This search runs through 14 crystals of space group I-4, one calculation at a time, until one has a minimum direct gap of 2.01 eV, within 0.20 eV. All calculations use HSE06@PBE in GPAW. The atomic positions and cell shapes come from an earlier relaxation with PBEsol, a different method from the one used for the values themselves.

The following table shows the mean atomic mass of each candidate, a property available before the search begins.

| candidate | mean atomic mass (u) |
|---|---|
| CsSb4F13 | 48.2 |
| Ga2CdGeN4 | 47.6 |
| ZrHfGe2O8 | 45.2 |
| ZrSi2GeO8 | 29.0 |
| Zr2SiGeO8 | 34.3 |
| GaInAg2S4 | 66.1 |
| Al4GaP5 | 33.3 |
| Ga5SbP4 | 59.4 |
| BaLiAgGeSe4 | 80.1 |
| Li2GePbSe4 | 76.2 |
| In5SbP4 | 82.0 |
| Al5SbP4 | 38.1 |
| CsAs4F13 | 37.8 |
| Zn2CdHgTe4 | 119.3 |

The choice of candidates is guided by what earlier results show for crystals of space group I-4: a higher mean atomic mass usually comes with a smaller minimum direct gap.

Starting with ZrHfGe2O8, we find a minimum direct gap of 6.23 eV. Too high, so we move to a higher mean atomic mass. The choice is BaLiAgGeSe4, whose mean atomic mass is 80.1 u, and its result is 1.49 eV. Following a straight line through the latest pair of results gives a mean atomic mass of about 76.3 u. At 76.2 u, Li2GePbSe4 is the closest candidate left, and it gives 1.86 eV. This result is within the tolerance, and so this crystal is the answer to the search.